Using HSE06 in the unnamed code, we calculate the Fermi velocity of AuSn (NiAs type) at several settings of the strain along [0001] under uniaxial stress, looking for the one that gives 11.64 ×10⁵ m/s within 0.01 ×10⁵ m/s. Runs are available at -1, -0.5, 0, +0.5 and +1 % and at no other settings.

We start at 0 % and get 11.53 ×10⁵ m/s. This falls short of the target. To find out which way to move, we make a second run at +0.5 %, which gives 11.46 ×10⁵ m/s.

The straight line through our last two points crosses the target near -0.79 %. Running at -1 %, the closest setting, gives 11.65 ×10⁵ m/s. This result is close enough to the target, so the search stops after three runs.